Among 9 crystals that contain tin, we look for one whose minimum direct gap comes to 0.90 eV within 0.05 eV, calculating the minimum direct gap with PBE+D3 in Quantum ESPRESSO 7.5 for one candidate after another.

The table below gives the mean nearest-neighbour distance of every candidate, taken from earlier calculations.

| candidate | structure | mean nearest-neighbour distance (Å) |
|---|---|---|
| SnO2 | CdI2 type | 2.12 |
| SnS2 | CdI2 type | 2.59 |
| MgSnO2 | P4mm | 2.06 |
| ZnSnO2 | P4mm | 2.08 |
| SnSe2 | CdI2 type | 2.74 |
| CdSnO2 | P4mm | 2.22 |
| SnO2 | rutile | 2.09 |
| SiSnC2 | P-4m2 | 1.99 |
| Cs2Sn2Br3Cl3 | P-4m2 | 3.08 |

Earlier results for crystals that contain tin show that those with a larger mean nearest-neighbour distance mostly have a smaller minimum direct gap. This guides the choice among the candidates.

Taking SiSnC2 as the first candidate, we obtain a minimum direct gap of 2.06 eV. This is too high, so a crystal with a larger mean nearest-neighbour distance comes next: SnSe2, whose mean nearest-neighbour distance is 2.74 Å. It gives 0.92 eV. That agrees with 0.90 eV within the tolerance, so this crystal is the one we were looking for.